### Tuning the volume per atom of Cr2HgS4 (spinel): a search over strain along [110] under uniaxial stress

The volume per atom of Cr2HgS4 (spinel) is calculated at several values of strain along [110] under uniaxial stress with PBEsol in VASP, until it reaches 18.711 Å³ to within 0.010 Å³. Results can only be obtained for -3, -2, -1 and 0 %.

Starting at 0 %, the result is 18.774 Å³. At this stage the result is too high. It is known that stretching a crystal usually gives it more volume, so the search moved to −2 %, which gave 18.648 Å³. A linear estimate from the last two runs puts the target at roughly −1.0 %. The closest setting available is −1 %, and it gives 18.711 Å³. As this is within the tolerance around the target, the search ends.